The exercise asked which of 16 crystals that contain gallium had a longitudinal speed of sound of 4.370 km/s, within 0.200 km/s. The longitudinal speed of sound was calculated with MACE-MPA-0 in MACE 0.3.16, one candidate at a time. The mean nearest-neighbour distance of each candidate was already known from earlier calculations and is listed below.

```
candidate           mean nearest-neighbour distance (Å)
AlGa3Sb3As (Amm2)                                  2.59
BaSrAl4Ga4 (C2/m)                                  2.79
Ga4InP5 (R3m)                                      2.40
AlGa3In4N8 (P3m1)                                  2.03
AlGaB2N4 (P-42m)                                   1.71
GaTlAsP (Pmm2)                                     2.49
YAl2GaN4 (Cm)                                      1.95
Ga4SiGeS2 (I-4)                                    2.41
Ga5SbAs4 (Cm)                                      2.50
ScAl3Ga2B2N8 (Cm)                                  1.74
Sc2GaInSe6 (P-6m2)                                 2.65
AlGa3S6 (R3)                                       2.40
Li3Al2GaO6 (Cm)                                    1.80
Cr6AlGa (Pm-3)                                     2.36
ScGaCu2O4 (P-31m)                                  1.91
Zn2Al3GaO8 (Cm)                                    1.92
```

Earlier data on crystals that contain gallium showed a larger mean nearest-neighbour distance mostly paired with a lower longitudinal speed of sound. The next candidate was chosen with this in mind. The first candidate was Li3Al2GaO6, whose longitudinal speed of sound came out as 6.797 km/s. Since the last result was too high, a candidate with a larger mean nearest-neighbour distance was taken. For Cr6AlGa (2.36 Å), 6.944 km/s was obtained. The rule of thumb failed for Cr6AlGa, whose result moved away from the target. Since mean nearest-neighbour distance evidently did not settle the matter alone, we carried on. Since the last result was too high, a candidate with a larger mean nearest-neighbour distance was taken. For BaSrAl4Ga4 (2.79 Å), 4.421 km/s was obtained. The value was close enough to 4.370 km/s, and the search stopped with this crystal.